# Search for a target maximum zone-centre phonon frequency without LO shift among crystals of space group P3m1

This record addresses the following question: which of 12 crystals of space group P3m1 has a maximum zone-centre phonon frequency without LO shift of 355.04 cm⁻¹, within 10.00 cm⁻¹? The maximum zone-centre phonon frequency without LO shift is calculated for one candidate at a time with PET-OMat-S+D3(BJ) in UPET.

For every candidate, the mean atomic mass is available in advance, as shown here.

```
candidate,mean atomic mass (u)
ZrPtS4,69.09
GeSn4Se5S5,73.51
HfSnSe3S,94.36
Ga3InSe2S2,68.26
Mo4Te3Se5,96.79
VSnS4,49.65
Al3Ga5Se8,66.33
AlIn2SbAs2,88.04
Ga3AsN4,42.51
HgPbS2,117.98
ScAlGaN3,30.61
Zn3TeS2,64.64
```

The search draws on a tendency seen in earlier results for crystals of space group P3m1, where those with a higher mean atomic mass mostly have a lower maximum zone-centre phonon frequency without LO shift.

The search starts with AlIn2SbAs2, which gives 343.11 cm⁻¹.

Too low, so the search moves to a lower mean atomic mass. GeSn4Se5S5, with 73.51 u, gives 337.58 cm⁻¹.

For GeSn4Se5S5, the value departed from the target against expectation, which indicates that the mean atomic mass is not the only relevant factor. Since the result is below target, ZrPtS4 is chosen for its lower mean atomic mass of 69.09 u. It gives 348.86 cm⁻¹.

With this result the target of 355.04 cm⁻¹ is met within the tolerance, and this crystal is therefore the answer.